### Biaxial strain in the (0001) plane as a means to set the band gap of InFe3O6 (R3)

The aim here is to find the biaxial strain in the (0001) plane that gives InFe3O6 (R3) a band gap of 0.451 eV, within 0.006 eV. All runs use PBEsol, in GPAW. The calculations cover only the settings -1.5, 0, +1.5 and +3 %.

At +3 %, the first run gives 0.512 eV.

Too high a result at the end of the range leaves only one direction open. The first run gave such a result. The next run therefore uses +1.5 %. It yields 0.487 eV.

By a linear estimate from the last two runs, the target lies at about -0.7 %. The next run is at 0 %, the closest setting. It gives 0.451 eV.

This is within the tolerance. The search ends here.